**Searching among films that contain boron for a chosen band gap**

We now ask which of 10 films that contain boron has a band gap of 2.33 eV, within 0.09 eV. The band gap is calculated with PBEsol in Quantum ESPRESSO, one candidate at a time. Before starting, it helps to recall the mean nearest-neighbour distance of the candidates, known from earlier calculations:

```
candidate,crystal structure,film,mean nearest-neighbour distance (Å)
AlGaB2N4(11-20),P3m1,7.2 Å,1.598
InBP2(11-20),R3m,7.3 Å,2.082
AlRe2B2(110),Cmmm,8.8 Å,2.081
GaBN2(11-20),R3m,4.3 Å,1.587
Ta2B(001),Pbcn,8.4 Å,2.211
BN(110),–,"8 Å, B at the surface",1.511
BP(110),–,"10 Å, P at the surface",1.924
InBAsN(11-20),R3m,3.5 Å,1.730
Co2PtRe3B3(100),–,"8 Å, Pt at the surface",2.148
Mg2MnB6(001),C2/m,6.1 Å,1.873
```

In earlier results for films that contain boron, crystals whose mean nearest-neighbour distance is larger mostly have a band gap that is smaller. This gives us a reasonable order in which to try the candidates.

1. We begin with InBAsN(11-20), which gives 1.66 eV.
2. The result is below the target. We therefore choose a candidate with a smaller mean nearest-neighbour distance, namely BN(110) at 1.511 Å, and obtain 2.37 eV.

With this, the target of 2.33 eV is met, and the search among the crystals ends.